For WTeS (R3m), the minimum direct gap depends on the biaxial strain in the (0001) plane. Runs with rev-vdW-DF2 in VASP are used to find where it equals 1.413 eV, within 0.007 eV. Runs are possible at -1.5, -1, -0.5 and 0 % and at no other setting.

A first calculation at 0 % gives 1.473 eV. The opening run sat at one end of the range of settings. Its value is too high. This leaves only the settings on one side. The search continues with −1 %, which yields 1.400 eV. The runs at −1 % and 0 % lie on either side of the target. We therefore calculate at −0.5 %, obtaining 1.437 eV. The search ends without a setting that meets the tolerance. The target of 1.413 eV is bracketed by the results for −1 % and −0.5 %, which are neighbours. Of these, −1 % comes closest, with 1.400 eV. Between the two results, a straight line meets the target near −0.82 %.